# Search for a specified mean nearest-neighbour distance among crystals that contain indium

The objective is to find, among 15 crystals that contain indium, a crystal whose mean nearest-neighbour distance is 2.239 Å within 0.050 Å. Each candidate is calculated separately with r2SCAN in GPAW 26.7.0. The mean atomic mass of each candidate is already known and is listed below.

| candidate | mean atomic mass (u) |
|---|---|
| KHf2InO6 (P4/mmm) | 60.69 |
| In2AsP (P-4m2) | 83.88 |
| AlIn3 (I4/mmm) | 92.86 |
| AlInSbP (R3m) | 73.63 |
| InSn3 (I4/mmm) | 117.74 |
| AlIn5N6 (P31m) | 57.09 |
| Al2In4SbAs5 (Cm) | 84.13 |
| In6Au2Sn (P-3m1) | 133.51 |
| ScIn3 (Cu3Au type) | 97.35 |
| InCuAu (half-Heusler) | 125.11 |
| AlIn2AsP2 (P3m1) | 65.58 |
| InAlSb2 (P-4m2) | 96.33 |
| GaInAs2 (Imma) | 83.60 |
| AlIn3N4 (Pc) | 53.43 |
| Ga3In5Pt4 (P-43m) | 130.30 |

The selection relies on a trend seen in earlier results for crystals that contain indium: those with a higher mean atomic mass mostly have a larger mean nearest-neighbour distance.

1. A first calculation, for InSn3, gives 3.302 Å.
2. The result lies above the target, so AlIn3N4 is taken next because of its lower mean atomic mass of 53.43 u. It gives 2.018 Å.
3. A linear estimate from the last two results places the target near a mean atomic mass of 64.50 u. The closest remaining candidate is AlIn2AsP2, at 65.58 u. Its result is 2.474 Å.
4. From a straight line through the previous two results, the target should lie at a mean atomic mass of about 59.32 u. The nearest remaining crystal, KHf2InO6 at 60.69 u, gives 2.185 Å.

After four runs, no untried candidate lies within the expected range of mean atomic mass, which runs from 60.69 u to 65.58 u. The nearest value recorded was 2.185 Å, for KHf2InO6. The search therefore ends here without a result.